Question: at which strain along [11-20] under uniaxial stress does the volume per atom of Co6NiPt (P-6m2) reach 11.314 Å³, within 0.005 Å³? We answer this with EAM calculations in LAMMPS. The list of possible settings is fixed: -1, 0, +1 and +2 %. Runs at other settings are not possible.

At 0 %, the first calculation gives 11.351 Å³. So far the result is too high. From physics, stretching a crystal usually gives it more volume. The next setting is chosen on the side this points to. -1 % gives 11.316 Å³. That is within the tolerance of the target. The search ends here.